**Finding the biaxial strain in the (001) plane at which MnFeNi6 (Cmmm) reaches a target volume per atom**

The question is at which biaxial strain in the (001) plane the volume per atom of MnFeNi6 (Cmmm) reaches 11.40 Å³, within 0.02 Å³. This can be answered with calculations using MEAM in LAMMPS 22 Jul 2025. The set of settings is fixed at -1.5, 0, +1.5 and +3 %, and runs outside that set are not possible.

The first run, at 0 %, gives 11.27 Å³. The value so far is too low. Since stretching a crystal usually gives it more volume, the next setting to try is +3 %, which gives 11.56 Å³.

Drawing a straight line through the last two points puts the target near +1.3 %. I used +1.5 %, the closest available setting, and got 11.41 Å³. That is within tolerance of the target, so the search stops here.